Here the search runs over 9 crystals that contain niobium: the aim is a density of states near the Fermi level of 0.63 states/eV per atom, within 0.02 states/eV per atom, and each candidate is calculated on its own with PBE in Quantum ESPRESSO 7.5. For each candidate, the volume per atom has already been calculated. Those values are as follows.

<table>
<tr><th>candidate</th><th>structure</th><th>volume per atom (Å³)</th></tr>
<tr><td>NbW</td><td>CsCl type</td><td>16.991</td></tr>
<tr><td>NbGe2Sn</td><td>P-4m2</td><td>28.244</td></tr>
<tr><td>Nb5VN3</td><td>Cm</td><td>13.068</td></tr>
<tr><td>Nb3VN4</td><td>P-6m2</td><td>10.400</td></tr>
<tr><td>NbCr2MoN2</td><td>P4mm</td><td>10.953</td></tr>
<tr><td>TaNb4</td><td>Fmmm</td><td>18.134</td></tr>
<tr><td>Zr2Nb2MoC5</td><td>R-3m</td><td>11.729</td></tr>
<tr><td>NbW4</td><td>R-3m</td><td>16.416</td></tr>
<tr><td>ZrNbGe2O6</td><td>Amm2</td><td>14.129</td></tr>
</table>

The choice is guided by what earlier results show for crystals that contain niobium: those with a larger volume per atom mostly also have a higher density of states near the Fermi level.

We start with Nb3VN4, which gives 0.15 states/eV per atom.

Since the value is below the target, a crystal with a larger volume per atom comes next. NbW, whose volume per atom is 16.991 Å³, yields 0.62 states/eV per atom.

This crystal is the one the search set out to find.